At which biaxial strain in the (0001) plane does the volume per atom of YGaN2 (P3m1) hit 15.309 Å³, within 0.030 Å³? We find out by running PET-OMat-S calculations in UPET. The choice is restricted to the settings we can actually run, which are -2.4, -1.2, 0, +1.2 and +2.4 %.

First up is 0 %, giving 15.159 Å³. So far the result is too low. We know that stretching a crystal usually gives it more volume, so that points to +1.2 % as the next setting. It gives 15.304 Å³. That result is within the tolerance, which wraps up the search after two runs.